Calculations with PET-OMAD-S in UPET are made one candidate at a time, to find which of 13 crystals of space group P-4m2 has a maximum zone-centre phonon frequency without LO shift of 275.9 cm⁻¹, within 20.0 cm⁻¹. As a starting point, here is the mean nearest-neighbour distance of each candidate from earlier calculations.

\begin{tabular}{lr}
\hline
candidate & mean nearest-neighbour distance (Å) \\
\hline
ZnCdO2 & 2.03 \\
LuAlSnC2 & 2.32 \\
ScZnInC2 & 2.24 \\
Ga6BiSb5 & 2.65 \\
In2SbN & 2.38 \\
Pt2BrN & 2.16 \\
Si2GeC & 2.06 \\
TaGe2Pb & 2.58 \\
TiAlN2 & 1.93 \\
BiAsO4 & 2.05 \\
CsKMgSe2 & 2.97 \\
MoSiC2 & 1.92 \\
Ga3AlN4 & 1.93 \\
\hline
\end{tabular}

Earlier results for crystals of space group P-4m2 show that those with a larger mean nearest-neighbour distance mostly have a lower maximum zone-centre phonon frequency without LO shift, which helps guide the choice.

To begin, MoSiC2 is calculated. Its maximum zone-centre phonon frequency without LO shift is 791.3 cm⁻¹. Above the target, then. Next in line is Ga6BiSb5, chosen for its larger mean nearest-neighbour distance of 2.65 Å, and it gives 217.1 cm⁻¹. The last two points suggest, along a straight line, a mean nearest-neighbour distance near 2.58 Å. Among those left, TaGe2Pb is closest at 2.58 Å, and its result is 263.9 cm⁻¹. This is the crystal the search was looking for, found after three runs.